HgH4C3NCl2 (P-1): effective electron mass against biaxial strain in the (001) plane

For HgH4C3NCl2 (P-1), the effective electron mass is to be brought to 2.24 mₑ within 0.03 mₑ by choosing the biaxial strain in the (001) plane. Runs use r2SCAN+D3(BJ) in the unnamed code. No setting other than 0, +1, +2 and +3 % can be run.

The search begins at 0 %, which gives 1.85 mₑ. Since the first run sat at the edge of the available settings and its value was too low, the remaining settings all lie on one side. Of these, +1 % is tried next and gives 2.04 mₑ. A straight line through the two latest points meets the target at roughly +2.1 %. Next is +2 %, the nearest available, giving 2.26 mₑ. The result is within the tolerance. The search is complete after three runs.